This section describes a search for the biaxial strain in the (0001) plane that brings the strain normal to the plane of ZrHf (WC type) to −1.06 %, within 0.20 %. All runs use r2SCAN in VASP. Runs can be carried out at -3, -1.5, +1.5 and +3 % only.

At −3 %, the starting point, the calculation returns 2.25 %.

The present value is too high. As a crystal that is stretched in a plane usually gets thinner across it, the appropriate next setting is +1.5 %. The calculation at this setting gives −0.97 %. This is sufficiently close to −1.06 %, and the search concludes at this point.